**Searching crystals of space group R3 for a crystal with a target band gap**

This search looks through 10 crystals of space group R3 for a band gap of 1.222 eV, within 0.100 eV. I ran WC calculations in Quantum ESPRESSO 7.5 for one candidate after another. Structural relaxation was done separately, with PBE, before these runs. The candidates and their known mean atomic mass are as follows.

| candidate | mean atomic mass (u) |
|---|---|
| ScIn3O6 | 48.54 |
| La2RuBiO6 | 68.39 |
| In4Ni3Pt | 103.80 |
| Zn4Ni3Pt | 79.08 |
| LaFeBi2O6 | 70.87 |
| MgTi2GeO6 | 28.87 |
| LuScAlBiO6 | 55.19 |
| Co3IrSi4 | 60.17 |
| ScGa2InO6 | 39.52 |
| YScAlBiO6 | 46.58 |

I guide the choice by a trend seen in earlier results for crystals of space group R3: those with a higher mean atomic mass mostly have a smaller band gap.

I began with MgTi2GeO6, whose band gap I calculated as 1.724 eV. Since the value exceeds the target, I took YScAlBiO6, whose mean atomic mass is higher at 46.58 u. The result was 2.577 eV. The result for YScAlBiO6 moved away from the target, against the rule of thumb, so mean atomic mass alone does not settle the matter. I continued the search. Since the value exceeds the target, I took LaFeBi2O6, whose mean atomic mass is higher at 70.87 u. The result was 1.280 eV. This is the crystal the search was meant to find, and no further candidates need checking.